Minimum direct gap of crystals that contain caesium: search for a target value

The aim was to find which of 8 crystals that contain caesium had a minimum direct gap of 2.430 eV, within 0.080 eV. The minimum direct gap was calculated for one candidate at a time with PBE+SOC in SIESTA. The structures used here came from an earlier relaxation with PBEsol. The mean atomic mass of each candidate was already known and is listed below.

```
candidate	structure	mean atomic mass (u)
Cs2Pb2Br3Cl3	P-4m2	103
CsRbH2	R-3m	55
Cs2Pb2Br3Cl3	Pmmm	103
CsKH2	R-3m	44
Cs2Pb2Br3Cl3	P4mm	103
CsNaH2	R-3m	39
CsAgH2	R-3m	61
CsPbF3	cubic perovskite	79
```

Previous results for crystals that contain caesium indicated that the minimum direct gap mostly fell as the mean atomic mass rose, those with a higher mean atomic mass having a smaller minimum direct gap. The search followed this. CsAgH2 came first and gave a minimum direct gap of 0.525 eV. This was too low, so a crystal with a lower mean atomic mass came next: CsNaH2, whose mean atomic mass was 39 u. It gave 2.449 eV. This was the crystal that was sought, and the search stopped after two runs.